Finding the biaxial strain in the (001) plane that gives MnCo2Si (Heusler) a chosen volume per atom

The task here is to find the biaxial strain in the (001) plane at which the volume per atom of MnCo2Si (Heusler) comes to 10.91 Å³, within 0.02 Å³. We answer it by calculation with PBEsol in VASP 6.6.1. We are restricted to the settings -1.6, -0.8, 0, +0.8 and +1.6 %, since these are the only ones for which calculations can be run.

Starting at +0.8 %, we find 10.82 Å³. The value so far is too low. Since stretching a crystal usually gives it more volume, the next setting lies on the side that corrects this, and it is +1.6 %. It gives 10.90 Å³. The target of 10.91 Å³ is thus met within the tolerance, and the search ends.